For LiCl (rock salt), we look for the biaxial strain in the (110) plane that brings the band gap to 5.974 eV, to within 0.030 eV, using PBEsol calculations in Quantum ESPRESSO. For this, the options are 0, +1.5, +3 and +4.5 %, with nothing outside that list.

At +1.5 %, the first result is 6.154 eV. That is above the target, and a single run does not show which way to move, so a second run is made at +3 %. It gives 5.955 eV. This is close enough to 5.974 eV, and the search ends. To hit 5.974 eV exactly, interpolation between the runs suggests about +2.86 %.